Which of 11 crystals of three elements has a Young's modulus of 75.97 GPa, within 6.00 GPa? The Young's modulus is calculated with PBEsol+D3(BJ) in GPAW 26.7.0, one candidate at a time.

Earlier calculations give the following values of formation energy for the candidates.

| candidate | structure | formation energy (eV/atom) |
|---|---|---|
| GaBP2 | R3m | -0.11 |
| Al3AsP2 | P3m1 | -0.46 |
| Al2AsP | Pmn2_1 | -0.43 |
| CsSnAs | P6_3mc | -0.43 |
| TlCuS2 | P-4m2 | -0.31 |
| MgZnSe2 | P-6m2 | -0.77 |
| B12AsP | R3m | -0.22 |
| NaCdF3 | cubic perovskite | -2.20 |
| GaBP2 | P3m1 | -0.10 |
| Sr4Te3S | Pm-3m | -1.84 |
| Sr4TeS3 | Pm-3m | -2.13 |

Earlier results for crystals of three elements show that those with a higher formation energy mostly have a higher Young's modulus. This guides the choice of candidates. For B12AsP, chosen first, the result is 423.61 GPa. The value is too high. Moving to a lower formation energy, we calculate NaCdF3, whose formation energy is -2.20 eV/atom, and obtain 50.79 GPa. A straight line through the last two results puts the target at a formation energy of about -2.07 eV/atom. Of the remaining candidates, Sr4TeS3 comes nearest (-2.13 eV/atom) and gives 79.98 GPa. This crystal is the one sought, and the search ends.